Density of In8Te6SeS (Cmm2) as a function of pressure

The aim is to find the pressure at which In8Te6SeS (Cmm2) has a density of 6.47 g/cm³, within 0.06 g/cm³. The density is calculated with PET-MAD-S 1.6 in UPET 0.3.1. The available settings are limited to 0, 1.5, 3 and 4.5 GPa.

We start at 4.5 GPa, which gives 6.89 g/cm³. The value so far is too high. Since pressure raises the density, the next setting is 1.5 GPa, which gives 6.28 g/cm³. From a linear estimate through the last two points, the target lies at about 2.4 GPa. The run at the nearest available setting, 3 GPa, gives 6.60 g/cm³. None of the available settings gives a result within the tolerance. The target 6.47 g/cm³ lies between the results of the neighbours 1.5 GPa and 3 GPa. The closer one is 3 GPa, at 6.60 g/cm³. A linear estimate places the target at about 2.4 GPa.